The aim of this search is to find the biaxial strain in the (010) plane at which the mean nearest-neighbour distance of Ta2NbGe6 (C222) reaches 2.7017 Å, within 0.0030 Å. The question is answered with PBEsol calculations in GPAW 26.7.0. The calculations are possible at the settings 0, +1, +2 and +3 % and at no others.

Starting at +3 %, the calculation returns 2.7213 Å.

So far the value is too high. Since stretching a crystal usually moves its atoms apart, the next setting should lie on the side that corrects this, and +2 % was chosen. It gave 2.6999 Å. This result lies close enough to the target, so no further runs are needed.